Identifying a crystal with a prescribed ionisation energy among films with (11-20) faces that contain fluorine

This section searches 13 films with (11-20) faces that contain fluorine for one whose ionisation energy equals 7.7 eV, allowing a deviation of 0.2 eV. Each candidate is calculated separately in CP2K 2026.2 with PBE. Previous calculations have established the band gap of each candidate. The table below presents these values.

| candidate | crystal structure | film | band gap (eV) |
|---|---|---|---|
| BaSrF4(11-20) | R-3m | 6.4 Å | 5.23 |
| Cs2HF(11-20) | R-3m | 4.4 Å | 2.17 |
| RbKY2F8(11-20) | – | 8 Å, Rb at the surface | 6.45 |
| KCaCO3F(11-20) | – | 8 Å, O at the surface | 3.85 |
| Pb2PF(11-20) | R-3m | 8.3 Å | 0.41 |
| LuF3(11-20) | P-3m1 | 5.8 Å | 6.18 |
| K3Ca3Se2C3O7F3(11-20) | – | 8 Å, Se at the surface | 2.67 |
| KLuF4(11-20) | R-3m | 7.8 Å | 5.94 |
| LuYSe2F2(11-20) | R-3m | 8.1 Å | 2.23 |
| KNaY2F8(11-20) | – | 8 Å, Na at the surface | 6.48 |
| RbTlSnF6(11-20) | P3m1 | 6.2 Å | 4.83 |
| CsKY2F8(11-20) | – | 8 Å, Cs at the surface | 6.44 |
| RbAsF6(11-20) | R-3 | 7.8 Å | 4.76 |

Among films with (11-20) faces that contain fluorine, a larger band gap has generally been found to accompany a higher ionisation energy in earlier results. The selection of candidates is guided accordingly. The first candidate is RbTlSnF6(11-20), with an ionisation energy of 6.9 eV. This value is too low, so a crystal with a larger band gap is considered next: KLuF4(11-20), whose band gap is 5.94 eV. It gives 7.3 eV. The result is below the target, which points to a crystal with a larger band gap. For CsKY2F8(11-20), with a band gap of 6.44 eV, the value obtained is 7.4 eV. Since the result falls short of the target, the next candidate is chosen with a larger band gap. This is KNaY2F8(11-20), with a band gap of 6.48 eV, and its calculation yields 8.0 eV. The result is above the target, which points to a crystal with a smaller band gap. For RbKY2F8(11-20), with a band gap of 6.45 eV, the value obtained is 7.6 eV. The result matches the target of 7.7 eV within the tolerance, so this crystal is identified as the one sought.